So, for GaInO3 (R32): which biaxial strain in the (10-10) plane brings its minimum direct gap to 3.14 eV, to within 0.01 eV? We'll work it out with HSE06@PBE, using GPAW 26.7.0. For the structures, we started from ones relaxed with PBE. The runs are limited to -2.25, -1.5, -0.75 and 0 %, with nothing in between.

Our first run is at 0 %, and it comes out at 3.04 eV. Too low on the first try, and that was at the end of the range, so there is nothing further in that direction. We go to -0.75 %, which comes out at 3.09 eV. From a straight line through the last two runs, the target should be around -1.50 %. We run at -1.5 %, the nearest available setting, and get 3.14 eV. That's within the tolerance of the target, so we can stop here.